We search 10 crystals with the zinc-blende structure for a maximum zone-centre phonon frequency without LO shift of 98.2 cm⁻¹, allowing 10.0 cm⁻¹. The candidates are calculated one after another with r2SCAN, using VASP.

The table below lists the volume per atom of every candidate, taken from earlier calculations.

| candidate | volume per atom (Å³) |
|---|---|
| SiSn | 27.206 |
| VN | 10.731 |
| NbN | 13.392 |
| HgTe | 35.565 |
| SnC | 16.113 |
| NbGe | 24.717 |
| WC | 12.807 |
| TaN | 13.310 |
| CdO | 16.523 |
| MgO | 11.835 |

Among crystals with the zinc-blende structure, a larger volume per atom mostly goes with a lower maximum zone-centre phonon frequency without LO shift, according to earlier results. We use this to choose the next candidate.

1. Our first choice is NbGe, and its maximum zone-centre phonon frequency without LO shift is 258.9 cm⁻¹.
2. The value exceeds the target, which points to a crystal with a larger volume per atom. HgTe has 35.565 Å³, and its calculation gives 100.7 cm⁻¹.

Its value matches the target of 98.2 cm⁻¹ within the tolerance, and the search stops after two runs.